We want the volume per atom of TiNiSi (half-Heusler) to come to 14.09 Å³, within 0.01 Å³, by changing the strain along [111] under uniaxial stress. Calculations with PBEsol in GPAW show when it does. The choice is limited to -0.8, 0, +0.8 and +1.6 %, the only settings at which runs can be made.

The first run, at 0 %, gives 14.03 Å³. The value is too low. Since stretching a crystal usually gives it more volume, the next setting to try is +1.6 %, which gives 14.14 Å³. From the last two runs, a linear estimate puts the target at about +0.87 %. At +0.8 %, the nearest available setting, the result is 14.09 Å³. This is within the tolerance, so the search stops here.